## Which biaxial strain in the (111) plane gives Si (diamond) the strain normal to the plane we want?

For Si (diamond), which biaxial strain in the (111) plane gives a strain normal to the plane of 0.5 %, within 0.1 %? I find out by running spline MEAM calculations in LAMMPS. For this exercise, runs are possible at -2, -1, +1 and +2 % only.

Starting at -2 %, I obtain 1.1 %. With the value too high, I look at what we know: a crystal that is stretched in a plane usually gets thinner across it. This points me to +1 %, and that run gives -0.8 %. According to a linear estimate from the last two runs, about -1.1 % should hit the target. The nearest available choice is -1 %. It yields 0.5 %. The result lies within the tolerance, so I am done after three runs.